Our question concerns CsPbI3 (cubic perovskite): for which pressure is its mean nearest-neighbour distance equal to 3.286 Å, within a tolerance of 0.009 Å? We answer it by calculation, using ABINIT 10.8.3 with PBEsol. The calculations can be carried out only at the following settings: 0, 1, 2 and 4 GPa.

To begin with, we try 1 GPa, and the result is 3.335 Å. Our result is too high, and we use what is known to decide the next step. As pressure usually brings the atoms closer together, the appropriate setting is 2 GPa. With it we obtain 3.290 Å. The value agrees with the target of 3.286 Å within the tolerance, which concludes the search after two runs.